### Which of the tin-doped crystals has the wanted substitution energy?

This search covers 10 tin-doped crystals. The target is a substitution energy of 0.358 eV, within 0.070 eV. We run PBEsol in VASP for one candidate at a time. The table below shows the change in volume per atom for each candidate. These values come from earlier calculations.

| candidate | crystal structure | defect | change in volume (%) |
|---|---|---|---|
| Ga4In3P7 | Cm | Sn-doped, cell of 28 atoms | 0.94 |
| Sc2Ga2InN5 | R3m | Sn-doped, cell of 40 atoms | 1.46 |
| AlNi2AuSb2 | R3m | Sn-doped, cell of 24 atoms | −0.12 |
| Na3AsS4 | I-43m | Sn-doped, cell of 32 atoms | 0.68 |
| InAgSe2 | R-3m | Sn-doped, cell of 28 atoms | 0.36 |
| AlMoSi | P3_212 | Sn-doped, cell of 27 atoms | 1.79 |
| Al3GaSb3As | R3m | Sn-doped, cell of 32 atoms | 1.99 |
| AlGaCu2O4 | P-3m1 | Sn-doped, −1.2% biaxial strain in the (0001) plane, cell of 32 atoms | 2.09 |
| Ge2PbC3 | P3m1 | Sn-doped, cell of 24 atoms | 2.64 |
| BaCu2As2 | I4/mmm | Sn-doped, cell of 25 atoms | 1.65 |

Earlier results for tin-doped crystals show a pattern. Those with a larger change in volume per atom mostly have a higher substitution energy. This guides our choice.

We start with Sn-doped AlMoSi. Its substitution energy comes out as 1.174 eV.

Too high. We move to a smaller change in volume per atom and choose Sn-doped Sc2Ga2InN5, whose change in volume per atom is 1.46 %. The result is 1.716 eV.

For Sn-doped Sc2Ga2InN5, the value went the wrong way. The rule of thumb does not hold here. The change in volume per atom is not the only factor. The search goes on. Since the result is too high, Sn-doped Ga4In3P7 is taken next, with its smaller change in volume per atom of 0.94 %. It gives 1.107 eV.

A straight line through the last two results puts the target at a change in volume per atom of about 0.30 %. Of the crystals left, Sn-doped InAgSe2 comes nearest, with 0.36 %. It gives −0.017 eV.

A straight line through the last two results reaches the target at a change in volume per atom of about 0.55 %. The nearest remaining candidate is Sn-doped Na3AsS4, with 0.68 %. We get 0.358 eV.

This value is close enough to 0.358 eV. We have found our crystal.